Which of 9 crystals that contain molybdenum has a density of 9.1 g/cm³, within 0.2 g/cm³? To answer this, the density is computed with PBEsol, using GPAW 26.7.0, for one candidate at a time.

The mean atomic mass of each candidate is already known and is listed in the table below.

| candidate | structure | mean atomic mass (u) |
|---|---|---|
| Nb5Mo3 | R32 | 94 |
| MgMoN2 | P6_3/mmc | 37 |
| Al2RuMo5 | P-4m2 | 79 |
| WMoN2 | P-3m1 | 77 |
| TiMoSi2 | Pmm2 | 50 |
| HfMoN2 | Pmmn | 76 |
| Mo2Si | P-31m | 73 |
| TiMo2S4 | C2/m | 53 |
| TiMoN | I4_1md | 53 |

In earlier results for crystals that contain molybdenum, those with a higher mean atomic mass mostly had a higher density. The search relies on this trend when choosing candidates.

The search begins with Mo2Si, and the calculation gives 7.0 g/cm³. The value falls short of the target. The next choice is Nb5Mo3, which has a higher mean atomic mass of 94 u, and the calculation gives 9.2 g/cm³. That result is within the tolerance, so this is the crystal that was sought.